The density of FeO (rock salt) as a function of the share of Fe replaced by Ni

Using PBE in VASP, we seek the share of Fe replaced by Ni for which the density of FeO (rock salt) comes to 5.957 g/cm³, allowing a tolerance of 0.030 g/cm³. Only the settings 0, 25, 50, 75 and 100 % were available for the calculations, and any answer must be drawn from them.

A first calculation at 100 % gives 6.625 g/cm³. With the first run at a limit of the range and its value too high, the search could move in one direction only. It turned next to 75 %, and the result was 6.392 g/cm³. Following a linear estimate of about 28 % from the last two runs, we take the closest available setting, 25 %, which gives 6.090 g/cm³. From the last two runs, a linear estimate puts the target at roughly 3 %. At 0 %, the closest setting available, the result is 5.960 g/cm³. This meets the target of 5.957 g/cm³ within the tolerance, and the search stops.